At which biaxial strain in the (0001) plane does the band gap of Ga2AsP (P3m1) come to 1.27 eV, within 0.04 eV? This is answered with HSE06@PBE in GPAW. Before these calculations, the structures were relaxed with r2SCAN. Values can be obtained at 0, +1.5, +3 and +4.5 %, but not in between.

The search starts at +1.5 %. This gives 1.57 eV. This lies above the target. To find the direction, a second run is made at +3 %. The result is 1.24 eV. With this, the target is reached. Two runs were needed in total.